# Search over uniaxial strain along z for the volume per atom of SiC (zinc blende)

At which uniaxial strain along z does SiC (zinc blende) have a volume per atom of 10.28 Å³? Tolerance 0.02 Å³. Runs use PBEsol in the unnamed code. We can compute at -3, -2.5, -2, -1, -0.5, 0, +1, +1.5, +2.5 and +3 % and at no other settings.

At -3 % the value is 10.03 Å³. -1 % is next, because stretching a crystal usually gives it more volume and the value so far is too low. It gives 10.23 Å³.

By a straight line through the last two points, the target lies at about -0.50 %. The run at -0.5 %, the closest setting available, gives 10.29 Å³. The result is within the tolerance. The search is finished after three runs.